A value of the biaxial strain in the (0001) plane is sought for which AlMoGe (P3_212) has a density of 7.127 g/cm³, within 0.030 g/cm³. The density is calculated with PBEsol using GPAW. The available settings are restricted to -1.2, 0, +1.2 and +2.4 %.

Starting at 0 %, the calculation yields 7.314 g/cm³. Because stretching a crystal usually lowers its density, a value that is too high indicates on which side the search should continue. Accordingly, +1.2 % is tried next, and 7.178 g/cm³ is obtained.

The result moved toward the target without reaching it. Continuing to +2.4 % gives 7.046 g/cm³. The search ends without a suitable setting. The neighbouring settings +1.2 % and +2.4 % give results on either side of the target, 7.127 g/cm³, and both lie outside the tolerance. The nearest result, 7.178 g/cm³, belongs to +1.2 %. Linear interpolation places the target at about +1.7 %.